Calculations with HSE06+BSE in VASP are used to find, among 8 crystals of space group C2/m that contain oxygen, a crystal whose energy of the first bright exciton equals 4.02 eV to within 0.06 eV. Only one candidate is calculated at a time. The geometries were not relaxed in these calculations but had been optimized earlier with r2SCAN.

For all candidates, the mean atomic mass is available beforehand. The values are listed below.

| candidate | mean atomic mass (u) |
|---|---|
| Ca2Nb2O7 | 34.36 |
| NbInO4 | 45.29 |
| Al2O3 | 20.39 |
| Ta2O5 | 63.13 |
| Ba2Nb2O7 | 52.04 |
| Sc2Si2O7 | 23.46 |
| Sc2Ge2O7 | 31.56 |
| YNbO4 | 40.97 |

Earlier results for crystals of space group C2/m that contain oxygen show that those with a higher mean atomic mass mostly have a lower energy of the first bright exciton. This was used to guide the choice of candidates.

For Al2O3, the first candidate, the energy of the first bright exciton is calculated to be 6.32 eV. This result is too high, so a crystal with a higher mean atomic mass is taken next: Ba2Nb2O7, with a mean atomic mass of 52.04 u. It gives 4.38 eV. A crystal with a higher mean atomic mass is required because the result lies above the target. Ta2O5, with a mean atomic mass of 63.13 u, is calculated next and gives 4.04 eV. This is within the tolerance of the target, 4.02 eV, and this crystal is therefore identified as the one sought. The search ended after three runs.